The pressure is sought at which HfTaC2 (P4/mmm) has a maximum zone-centre phonon frequency without LO shift of 681.56 cm⁻¹ (tolerance 3.00 cm⁻¹). Runs are done with PBE in CP2K. Only 0, 5, 10, 15 and 20 GPa are available as settings for the runs.

A first run at 0 GPa gives a value of 629.13 cm⁻¹. With 5 GPa, the next run gives 643.45 cm⁻¹. This follows from the first run, which used the outermost setting and returned a value that was too low, so only one side of the range was left to search.

By a linear estimate the target lies at about 18.3 GPa. The nearest setting, 20 GPa, is run next and gives 680.71 cm⁻¹. This agrees with the target within tolerance, which ends the search.